Dependence of the density of MgO (rock salt) on biaxial strain in the (111) plane

A series of LDA calculations with Quantum ESPRESSO was used to identify the biaxial strain in the (111) plane at which the density of MgO (rock salt) comes to 3.80 g/cm³, within 0.01 g/cm³. Calculations are available only at the following settings: -1.5, 0, +1.5 and +3 %.

An initial calculation at 0 % yields 3.71 g/cm³.
It is known that stretching a crystal usually lowers its density. As the value so far was too low, the search moved to −1.5 %, where the result was 3.80 g/cm³.
The tolerance is thus satisfied, and the search terminates after two runs.